Which of 8 sheets that contain selenium reaches an electron affinity of 5.453 eV, within 0.050 eV? To answer this, the electron affinity is computed with LDA in GPAW 26.7.0 for one candidate at a time. These calculations start from structures relaxed in a preceding step with PBE+D3(BJ). As a starting point, the workflow draws on earlier calculations of the band gap, listed here for every candidate.

```
candidate            form  band gap (eV)
GeAsSe           2 layers          1.523
Zr2Hf2Se3S5      2 layers          0.370
AlGaIn2Se6   single layer          1.043
Pt3Se4S2         2 layers          0.306
HfSeS            4 layers          0.444
Sb2SeSI2         2 layers          1.321
SbAsTe2Se        3 layers          0.399
P2Se3            3 layers          1.501
```

The choice is guided by earlier results for sheets that contain selenium, where the electron affinity is mostly smaller when the band gap is larger. For Sb2SeSI2, the first crystal calculated, the electron affinity is 4.646 eV. With the last result too low, HfSeS is chosen next for its smaller band gap of 0.444 eV. Its calculation gives 5.450 eV. With this value the crystal meets the requirement, and no further candidates need to be calculated.